The task is to find the strain along [100] under uniaxial stress at which CsSrCl3 (Cm) has a volume per atom of 35.75 Å³, give or take 0.01 Å³. We use PBEsol in VASP and try one setting after another. Only -1.5, -0.75, 0, +0.75 and +1.5 % are available as settings for the runs, and any answer must be chosen from among them.

To get started, we calculate at 0 % and obtain 35.61 Å³. With a value that is too low, we can use what physics tells us to pick the next setting. In this case stretching a crystal usually gives it more volume, which points toward +0.75 %, and that setting gives 35.69 Å³. A linear estimate from the last two runs points to roughly +1.31 %. The nearest setting we can use is +1.5 %, which gives 35.75 Å³. The result lies within the tolerance, which means the search is finished. Reaching 35.75 Å³ took three runs.